**Finding the share of Zn replaced by Mg that gives Zn4Cd4Te5Se3 (Pm) a target lattice parameter b**

We look for the share of Zn replaced by Mg at which Zn4Cd4Te5Se3 (Pm) has a lattice parameter b of 4.445 Å, within 0.007 Å, using PBEsol calculations in VASP. Calculations are available only at the following settings: 0, 25, 50, 75 and 100 %.

Starting at 0 %, the run gives 4.323 Å. The opening run took the outermost setting and fell short of the target. This leaves a single direction open. Moving to 25 % gives 4.351 Å. The last step did not go far enough. At 50 % the result is 4.388 Å. Drawing a straight line through the last two results puts the target near 89 %. At the nearest setting, 100 %, the result is 4.463 Å. The target lies between the results at 50 % and 100 %, so 75 % comes next. It gives 4.430 Å. No setting meets the tolerance. The target of 4.445 Å lies between the results for the neighbouring settings 75 % and 100 %, but neither is close enough. The nearer one is 75 %, with 4.430 Å. A straight line between the two results reaches the target at about 86 %.